The question here is at which biaxial strain in the (110) plane the mean nearest-neighbour distance of C (diamond) reaches 1.5429 Å, within 0.0020 Å. We answer it with LCBOP calculations in LAMMPS. The available settings for this search are -3, -1.5, 0, +1.5 and +3 %, so the answer has to be taken from these alone.

Starting at -1.5 %, we obtain 1.5190 Å. With the value too low, the choice of the next setting follows from the fact that stretching a crystal usually moves its atoms apart. Accordingly, 0 % is tried next, and it yields 1.5438 Å. This is within the tolerance, and the search ends with two runs in total. An interpolation between the calculated points places the exact value of 1.5429 Å near -0.05 %.